# Search over pressure for a target lattice parameter a of Sr2TiSnO6 (Fm-3m)

At which pressure does the lattice parameter a of Sr2TiSnO6 (Fm-3m) come to 7.91 Å? The tolerance is 0.01 Å. Runs are done with rigid-ion Morse in LAMMPS 22 Jul 2025. The choice is limited to 0, 5, 10 and 15 GPa. Runs at other settings are not possible.

First setting 0 GPa. The value comes out as 7.99 Å. The result is too high. From physics, pressure usually shortens the lattice parameters. That points to 10 GPa as the next setting. 10 GPa gives 7.84 Å. The last two points on a straight line give about 5.3 GPa for the target. The run goes to 5 GPa, the nearest option, and gives 7.91 Å. This lies within the tolerance. The search ends.